### Selection from crystals that contain aluminium on the basis of band gap

The aim was to find which of 15 crystals that contain aluminium has a band gap of 2.95 eV to within 0.10 eV. Candidates were calculated one after another with FLEUR at the PBEsol level. The crystal structures had been relaxed beforehand with PBE. For each candidate, the mean atomic mass is already known and is given in the table below.

| candidate | mean atomic mass (u) |
|---|---|
| Al4SbAs2P (Pm) | 51.31 |
| Al3InAsP3 (Pmm2) | 45.45 |
| Li2AlBS4 (I-4) | 22.49 |
| AlGa2In (Pmmm) | 70.31 |
| AlInSbP (R3m) | 73.63 |
| AlIn (R-3m) | 70.90 |
| Sc3AlGa2N6 (C2/m) | 32.11 |
| Al5Ga3N8 (P-4) | 28.51 |
| GaAlP2 (P3m1) | 39.66 |
| YSc2AlN4 (R3m) | 32.73 |
| AlCoCu2 (P-3m1) | 53.25 |
| BaAlGe (P-6m2) | 78.98 |
| LuAlGa2O6 (R3) | 43.74 |
| TiAlCoCu (P4mm) | 49.33 |
| TiNbAl2Ru4 (R-3m) | 74.88 |

Candidates were selected with the help of earlier results for crystals that contain aluminium, which show that a higher mean atomic mass mostly coincides with a smaller band gap.

A value of 0.00 eV was obtained for the first candidate, AlIn. A crystal with a lower mean atomic mass was required, since the result was too low. For Al5Ga3N8, with 28.51 u, the calculation yielded 2.95 eV. A value of 2.95 eV was found for Al5Ga3N8, which meets the target. The search thus required two runs.